Screening crystals of space group I4/mmm for a target Debye temperature

Among 10 crystals of space group I4/mmm, we look for one whose Debye temperature is 743.29 K, give or take 20.00 K, using PET-OMAD-S in UPET to calculate one candidate after another.

Earlier calculations supply one number per candidate, the volume per atom:

<table>
<tr><th>candidate</th><th>volume per atom (Å³)</th></tr>
<tr><td>SrAg2Ge2</td><td>20.8</td></tr>
<tr><td>LaRu2As2</td><td>18.3</td></tr>
<tr><td>MoGe2</td><td>14.8</td></tr>
<tr><td>Ca2Bi</td><td>32.0</td></tr>
<tr><td>TlPd3</td><td>16.1</td></tr>
<tr><td>Al4Cu</td><td>14.9</td></tr>
<tr><td>YSc2N3</td><td>12.3</td></tr>
<tr><td>Sr5CaBi2N2</td><td>26.8</td></tr>
<tr><td>HfH2</td><td>8.5</td></tr>
<tr><td>Ti2Nb2C3N</td><td>10.4</td></tr>
</table>

Among crystals of space group I4/mmm, a larger volume per atom has mostly gone with a lower Debye temperature in earlier results, and the search uses this to pick candidates. The search starts with TlPd3, whose Debye temperature turns out to be 242.85 K. The value falls short, which calls for a smaller volume per atom. Next comes Ti2Nb2C3N, with 10.4 Å³, and it yields 754.61 K. This is the crystal the search was looking for, found after two runs.